This search identifies, among 8 crystals that contain potassium, a crystal whose density of states near the Fermi level equals 0.45 states/eV per atom within 0.03 states/eV per atom, calculating one candidate at a time (TPSS, VASP 6.6.1). The underlying crystal structures were obtained by relaxation with r2SCAN.

For guidance, the mean atomic mass of each candidate is listed:

```
candidate                  mean atomic mass (u)
K2PbClF6 (Fm-3m)                             43
KZr2AlO6 (Fm-3m)                             34
K2LiF6 (P-62m)                               22
KYNb2O6 (P4/mmm)                             41
KNa3Ga6 (I4mm)                               53
KSrNbWO6 (F-43m)                             50
KLaRu2O6 (Imm2)                              48
KHgBr3 (cubic perovskite)                    96
```

Guided by earlier results, in which crystals that contain potassium with a higher mean atomic mass mostly show a lower density of states near the Fermi level, the search proceeds accordingly. The first candidate, KSrNbWO6, gives 0.23 states/eV per atom. This is too low, so a crystal with a lower mean atomic mass follows: KYNb2O6 (41 u), giving 0.30 states/eV per atom. The linear estimate is a mean atomic mass of about 22 u. K2LiF6, whose mean atomic mass is 22 u, comes nearest and gives 1.76 states/eV per atom. The value is too high. KZr2AlO6, with a higher mean atomic mass (34 u), gives 0.46 states/eV per atom. With this result, the crystal matching 0.45 states/eV per atom is found.